## Matching a wanted density for Sr3HfTi2O9 (P4/mmm) by adjusting the pressure

For Sr3HfTi2O9 (P4/mmm), which pressure brings the density to 6.26 g/cm³, within 0.01 g/cm³? Each trial is a PBEsol calculation in VASP. The available settings are 0, 2.5, 5 and 7.5 GPa. There are no runs at any other setting.

The first run is at 0 GPa and gives 6.03 g/cm³. The value so far is too low. Since pressure raises the density, the next setting to try is 5 GPa, on the side that this points to. It gives 6.19 g/cm³. Draw a straight line through the last two points: it hits the target near 7.2 GPa. We take 7.5 GPa, the closest setting, and get 6.26 g/cm³. That is close enough to 6.26 g/cm³, within the tolerance, so the search ends after three runs.

The table below repeats each run from the text above, in chronological order.

```
pressure (GPa)  density (g/cm³)
0                          6.03
5                          6.19
7.5                        6.26
```